### Crystals of four elements: selection by net spin moment per atom

This search looks for a crystal among 8 crystals of four elements whose net spin moment per atom comes to 1.23 μB, to within 0.03 μB. Each is calculated in turn with PBE+rVV10L in VASP. Earlier calculations supply volume per atom for all candidates, listed below.

```
candidate          volume per atom (Å³)
TiCoNiRu (F-43m)                  12.83
ZnCrAlFe (P4mm)                   13.24
ZnCrInFe (P4mm)                   15.14
ZnCrTlFe (P4mm)                   15.75
TaCoNiRu (F-43m)                  13.51
Ba2TiRuO6 (Fm-3m)                 12.87
CoNiCuRu (F-43m)                  12.13
ZnCrGaFe (P4mm)                   13.29
```

For crystals of four elements, a larger volume per atom has mostly gone with a larger net spin moment per atom in earlier results. That trend steers the selection.

First candidate: Ba2TiRuO6. Net spin moment per atom: 0.20 μB.

The result is below target, so ZnCrTlFe, with a larger volume per atom of 15.75 Å³, is next. It gives 1.34 μB.

From a linear estimate, the target lies at a volume per atom of about 15.47 Å³. ZnCrInFe has 15.14 Å³ and yields 1.30 μB.

This is too high, so a crystal with a smaller volume per atom comes next: ZnCrGaFe, whose volume per atom is 13.29 Å³. It gives 1.22 μB.

Target met. This crystal ends the search after four runs.